The task is to find a biaxial strain in the plane normal to [111] for MgS (rock salt). At that biaxial strain in the plane normal to [111], the pressure should be −0.88 GPa, within 0.20 GPa. Calculations with PBEsol in the unnamed code answer this. The settings at which a calculation may be performed are restricted to -2.5, -2.08, -1.67, -0.83, -0.42, +0.42, +0.83, +1.67, +2.08 and +2.5 %.

At +1.67 %, the first run yields −1.77 GPa. So far the result was too low. It is known that stretching a crystal lowers the pressure in it. That pointed to −0.42 % as the next setting. The run gave 0.48 GPa.

Draw a straight line through the last two results. It meets the target near +0.84 %. The closest setting is +0.83 %, which gives −0.90 GPa. This result is within the tolerance. In total the search used three runs.